For MgTe (wurtzite), I searched for the pressure that gives a band gap of 2.62 eV within 0.03 eV, using calculations with PBE in VASP 6.6.1. My calculations are limited to the settings 0, 1.5, 3 and 6 GPa.

I began with a run at 0 GPa, which gave 2.37 eV. Since I had started at one end of the range and the result was too low, I could only move in one direction. I chose 1.5 GPa next, and it gave 2.55 eV.

Since the change was in the right direction but too small, I continued to 3 GPa and got 2.71 eV. I found no setting that works. The neighbouring settings 1.5 GPa and 3 GPa give results on either side of 2.62 eV, yet both are outside the tolerance. Of the two, 1.5 GPa comes closest with 2.55 eV, and a linear estimate puts the target at about 2.2 GPa.